### Tuning the strain normal to the plane of Ge (diamond) by biaxial strain in the (001) plane

A series of PBE calculations in CP2K was undertaken to establish the biaxial strain in the (001) plane at which the strain normal to the plane of Ge (diamond) lies within 0.080 % of -0.754 %. The runs are restricted to -1, -0.5, +0.5 and +1 %, and no other settings are available.

The initial run was made at -1 % and produced 0.770 %. It is established that a crystal that is stretched in a plane usually gets thinner across it. Given that the value so far is too high, the next setting to examine is -0.5 %, and its result is 0.389 %.

A linear estimate from the last two results places the target at about +1.00 %. The run was made at +1 %, the closest setting available, and yielded -0.766 %. The search is therefore complete, having required three runs in total.